To find the strain along [11-20] under uniaxial stress at which WSe2 (P6_3/mmc) has a minimum direct gap of 1.61 eV (within 0.01 eV), I ran LAK calculations in VASP. All geometries come from an earlier relaxation with PBE+D3(BJ). Only 0, +1, +2 and +3 % are available as settings for the runs.

I started at 0 %, which gives 1.76 eV. The first result, taken at the outermost setting, exceeded the target. The search can only move one way from there, so +1 % followed, giving 1.70 eV.

The last step helped but did not go far enough. At +2 %, further in the same direction, the result is 1.65 eV. From the last two runs, a linear estimate lands at about +2.8 %. At +3 %, the closest setting available, the result is 1.61 eV. With this result inside the tolerance, the search is complete after four runs.